**Searching single layers for a wanted work function**

The task is to find, among 8 single layers, a crystal with a work function of 7.187 eV within 0.030 eV. We calculate one candidate after another with WC, using SIESTA. Each candidate's mean nearest-neighbour distance is known from earlier calculations. The values are as follows.

```
candidate  mean nearest-neighbour distance (Å)
TiSe2                                   2.5568
TiTe2                                   2.7679
TiS2                                    2.4151
HfTaSe2S2                               2.5232
NbBiSe4                                 2.6472
TaSe2                                   2.6036
FeBr2                                   2.5894
MnCrO4                                  1.9016
```

Earlier results show a trend for single layers. When their mean nearest-neighbour distance is larger, their work function is mostly smaller, so I let this guide the choice. The first candidate is FeBr2, and its work function is 5.062 eV. Since the last value is too low, the next candidate is MnCrO4, with a smaller mean nearest-neighbour distance of 1.9016 Å. We obtain 7.190 eV. This matches 7.187 eV within the tolerance, so the search ends here after two runs.